The target for WSnO5 (Pmn2_1) is a lattice parameter b of 3.87 Å, within 0.01 Å. The setting to find is the pressure, and PBE calculations in SIESTA 5.4.2 are used for it. The available settings are 0, 3, 6 and 9 GPa, and no others.

The search begins at 0 GPa, with a result of 3.89 Å. So far the result is too high. We know that pressure usually shortens the lattice parameters. That points to 3 GPa, which gives 3.87 Å. Good enough. The search is finished.